### Which of the crystals that contain tin has the wanted Young's modulus?

This section looks for a crystal among 13 crystals that contain tin whose Young's modulus is 44.36 GPa, give or take 6.00 GPa. Candidates are calculated one by one with SevenNet-0 in SevenNet.

For reference, the following table lists the formation energy of each candidate, taken from earlier calculations.

```
candidate    structure  formation energy (eV/atom)
Si3GeSn2C4        P3m1                       0.253
Zn4SiSnO8         C2/m                      −1.709
Ni3Cu3Sn2         Pmm2                      −0.102
TiSnSO2         P4/mmm                      −1.695
In2Au3SnBi3       P3m1                      −0.134
Nb2SnO6          P-3m1                      −2.144
AgAu5Sn6         P-3m1                      −0.167
Ge3Sn5           P-43m                       0.044
Mg6ZnSn         P4/mmm                      −0.071
In3Cu2Au2Sn       Pmm2                      −0.093
Ba6SnPbO2        Fm-3m                      −1.455
SnPb2Te2Se        Imm2                      −0.437
Sr2SnPbO6         P4mm                      −1.927
```

Among crystals that contain tin, earlier results indicate that the formation energy and the Young's modulus tend to move in opposite directions. This is used to guide the choice.

We begin with Ge3Sn5, whose Young's modulus comes out as 31.70 GPa. The last result is too low, which points to a crystal with a lower formation energy. For AgAu5Sn6, with −0.167 eV/atom, we get 20.52 GPa. Contrary to expectation, AgAu5Sn6 takes us further from the target. The formation energy is evidently not the whole story, and the search continues. Since the result is below the target, the next candidate should have a lower formation energy. We pick SnPb2Te2Se (−0.437 eV/atom), which gives 43.87 GPa. This is the crystal we were looking for, so the search stops here.